Question: at what shear strain between [0001] and [1-100] does the band gap of AlBiO3 (R3c) reach 3.997 eV, within 0.010 eV? I answered this with HSE06@PBE calculations in GPAW. Before these calculations, all crystal structures were relaxed with PBE. Only 0, +1.8, +3.6 and +5.4 % can be run, and nothing in between.

Starting at +1.8 % gives 4.039 eV. The value is above target. To find the direction, a second run at +3.6 % gives 3.996 eV. That is within the tolerance of the target, so the search stops here after two runs. Interpolated between the runs, 3.997 eV exactly corresponds to about +3.56 %.